Here I determine the strain along [110] under uniaxial stress at which Ga2CoO4 (spinel) reaches a volume per atom of 10.72 Å³, within 0.01 Å³, by calculation with PBE in VASP 6.6.1. The settings available to me are -1, 0, +1 and +2 %, and nothing in between.

A first run at 0 % yields 10.77 Å³. So far the value is too high. From physics, stretching a crystal usually gives it more volume. I therefore continue with -1 %, and the result is 10.72 Å³. With this I have met the target of 10.72 Å³ after two runs.